The search covers 10 crystals that contain sulfur, looking for a static permittivity of 8.45 give or take 0.10. Each candidate is calculated in turn, with r2SCAN+D4 in the unnamed plane-wave code.

From earlier calculations, the candidates have the following values of minimum direct gap.

```
candidate        structure  minimum direct gap (eV)
AlCuS2            P6_3/mmc                    1.949
Ga2SiS               I-42d                    1.948
LiMg2InS4            I-42m                    3.318
SiS2                  Ibam                    3.510
ZnS                 P6_3mc                    2.794
CdS               wurtzite                    1.662
Mg2InAgS4            I-42m                    2.252
ZnS            zinc blende                    2.754
Mg3Zn2CdSe3S3         P31m                    2.414
MgZnCd2S4               Pm                    2.253
```

Earlier results for crystals that contain sulfur show that those with a larger minimum direct gap mostly have a lower static permittivity. This guides the choice here, though the rule is drawn from crystals that contain sulfur only.

First candidate: ZnS (P6_3mc). It gives 8.34.

Below the target, so the search moves to a smaller minimum direct gap. ZnS (zinc blende), with 2.754 eV, gives 8.40.

The crystal matches the target of 8.45, so no further crystals need checking.